This section searches 13 point defects in crystals that contain chlorine for one with a maximum gap near the Fermi level of 1.334 eV to within 0.100 eV, calculating the maximum gap near the Fermi level of each candidate in turn with r2SCAN+D3(BJ) in VASP 6.6.1. The distance to the site's neighbours of each candidate, known from earlier calculations, is listed below.

```
candidate  crystal structure                      defect  mean distance to neighbours (Å)
Bi2BrClO2               P4mm  Cd-doped, cell of 24 atoms                            2.379
BeCl2                   Ibam                      25% Se                            2.207
ZnCd2Cl6               P-3m1                      25% Ga                            2.590
BiSCl                   Pnma                      25% Sb                            3.012
ZrNCl                   R-3m   S-doped, cell of 24 atoms                            2.849
AlClO                   Pmmn   P-doped, cell of 24 atoms                            2.381
NbCl3O               P-42_1m                     12.5% N                            1.914
AgBiSCl2                Cmcm  Ge-doped, cell of 30 atoms                            2.986
MgZnCl4                P-4m2                    3.12% Se                            2.391
CuBiSCl2                Cmcm                      25% Zr                            2.679
ZrCl4                   P2/c  Se-doped, cell of 30 atoms                            2.517
SbI3Cl8                  P-1                    11.1% Se                            2.456
ScCl3                    R-3                    12.5% Zr                            2.534
```

For point defects in crystals that contain chlorine, earlier results indicate that the maximum gap near the Fermi level is mostly smaller when the distance to the site's neighbours is larger. This is used to select candidates.

First, Se-doped ZrCl4 is calculated, giving 1.613 eV. Above target, so the next choice is ScCl3 with 12.5% Zr, with a larger distance to the site's neighbours of 2.534 Å. It yields 3.602 eV. For ScCl3 with 12.5% Zr the value departs from the target despite its distance to the site's neighbours. Factors other than distance to the site's neighbours play a role, and the search goes on. Since the result exceeds the target, the search turns to BiSCl with 25% Sb, whose distance to the site's neighbours is larger, at 3.012 Å. Its result is 1.095 eV. From the last two results, a linear estimate places the target at a distance to the site's neighbours of about 2.966 Å. The candidate nearest to this is Ge-doped AgBiSCl2, with a distance to the site's neighbours of 2.986 Å. It gives 1.358 eV. This is within the tolerance of the target, so this crystal is the one sought.